The aim is to identify which of 13 crystals that contain oxygen has a density of 6.621 g/cm³, within 0.300 g/cm³. The density is calculated for one candidate at a time with RPBE in VASP 6.6.1.

The mean atomic mass of each candidate is already known and is listed below.

| candidate | structure | mean atomic mass (u) |
|---|---|---|
| BPO4 | I-4 | 17.6 |
| CaO | rock salt | 28.0 |
| PbO2 | rutile | 79.7 |
| HfIn4SiO6 | C2 | 63.5 |
| HfO2 | fluorite | 70.2 |
| Li2O | antifluorite | 10.0 |
| BaO2 | I4/mmm | 56.4 |
| BaO | NiAs type | 76.7 |
| BaTiO3 | cubic perovskite | 46.6 |
| SiO2 | P4_12_12 | 20.0 |
| HfIn4SiO6 | P1 | 63.5 |
| Sr3SnO | Pm-3m | 79.5 |
| BaO | rock salt | 76.7 |

In earlier results for crystals that contain oxygen, the mean atomic mass and the density mostly rise together: a higher mean atomic mass goes with a higher density. This trend is used in selecting the next candidate.

Starting with SiO2, a value of 2.113 g/cm³ was obtained.

To bring the value up, the next pick had a higher mean atomic mass. It was HfIn4SiO6 (C2), whose mean atomic mass was 63.5 u, and the result was 6.500 g/cm³.

This is within the tolerance of the target, so this crystal is the one sought, and the search was ended after two runs.